Among 8 crystals of three elements, one is sought whose transverse speed of sound is 3.1 km/s, within 0.1 km/s. Each candidate is calculated in turn, using PBEsol in the unnamed plane-wave code. The candidates and their known values of mean atomic mass are shown below.

```
candidate  structure  mean atomic mass (u)
Sc4AlN5         Immm                    28
BaW2O6          C2/m                    67
HfV3C4         Pm-3m                    47
AlInP2         P-6m2                    51
Ti3AlC         Pm-3m                    37
Sc3In2N5        Immm                    43
Ta3Co2Cu      P4/mmm                   121
Al5SbAs4        Imm2                    56
```

The choice is guided by earlier results. For crystals of three elements, those with a higher mean atomic mass mostly show a lower transverse speed of sound.

Sc3In2N5 is the first candidate. Its transverse speed of sound is 4.5 km/s.

This lies above the target. A crystal with a higher mean atomic mass is tried next: Al5SbAs4, at 56 u. The result is 3.1 km/s.

That matches the target. No further crystal needs to be checked.